### Choosing one of the crystals that contain antimony by its band gap

The question here was which of the 9 crystals that contain antimony reaches a band gap of 0.6 eV to within 0.1 eV. I used HSE06 in VASP and calculated the candidates one after the other. The atomic positions and cell shapes come from a relaxation that I had done before with r2SCAN. The candidates and their known mean atomic mass are given in the following table.

```
candidate    structure  mean atomic mass (u)
AlB2SbP2          P3m1                 38.72
TaNb2SbO10          Pm                 46.32
Ga4SbAsP2        I-42m                 67.19
GeSb2Te2S2          Cm                 90.78
NaHgSb          P4/nmm                115.11
In3CuSb2S2       P-4m2                 89.46
Ga2In3Sb5           C2                109.27
MgSnSb2            R3m                 96.63
Al2Ga2Sb3As         Pm                 79.20
```

I chose the next candidate based on earlier results for crystals that contain antimony, where a higher mean atomic mass usually comes with a smaller band gap.

1. For MgSnSb2, the first candidate, I got a band gap of 0.0 eV.
2. To bring the result up, I went to Al2Ga2Sb3As, which has a lower mean atomic mass (79.20 u). Its result was 0.9 eV.
3. The straight line through the two most recent results meets the target at a mean atomic mass of about 85.01 u. The nearest candidate still left was In3CuSb2S2 (89.46 u), which gave 0.2 eV.

In the end, the search gave no crystal in the range I needed. My results and the search rule placed the wanted mean atomic mass between 79.20 u and 89.46 u, and none of the candidates still open to me has a value there. The nearest result I obtained belongs to Al2Ga2Sb3As, with 0.9 eV.